We looked for the thickness of a film with (010) faces at which LiYO2 (P2_1/c) has a band gap of 3.003 eV, to within 0.008 eV, using PBEsol in Quantum ESPRESSO. The possible settings were 6.1, 9.1, 12.2 and 15.2 Å, and runs were restricted to these.

A first run was made at 15.2 Å and gave 3.039 eV.

After the first run at the end of the range gave too high a value, the only settings left were on one side of it. We ran 9.1 Å next. The result was 3.000 eV.

With that, the target was met and the search was closed.